**A target density among crystals that contain arsenic**

The aim is to find, among 11 crystals that contain arsenic, one with a density of 5.602 g/cm³ to within 0.300 g/cm³. Each candidate was calculated in turn with PBEsol in Quantum ESPRESSO.

The table lists the known mean atomic mass of every candidate.

| candidate | structure | mean atomic mass (u) |
|---|---|---|
| Ga3InSb3As | P3m1 | 95.52 |
| Al4As2PN | I-4 | 37.84 |
| YAsO4 | I4_1/amd | 37.97 |
| CaHgAs | P6_3/mmc | 105.20 |
| SrAuAs | P6_3/mmc | 119.84 |
| Al3GaAs2N2 | R3m | 41.07 |
| B4AsP3 | I-42m | 26.39 |
| AlInAs2 | F-43m | 72.91 |
| Pb5As3H | P6_3/mcm | 140.20 |
| WAs2 | I4/mmm | 111.23 |
| Al2B2AsN3 | Amm2 | 24.07 |

Among earlier results for crystals that contain arsenic, those with a higher mean atomic mass mostly have a higher density, which guides the choice here.

First up is Al3GaAs2N2: its density comes out at 4.283 g/cm³. That is too low, so next is a crystal with a higher mean atomic mass: Ga3InSb3As, at 95.52 u. It gives 5.577 g/cm³. So this is the one, and the search is complete after two runs.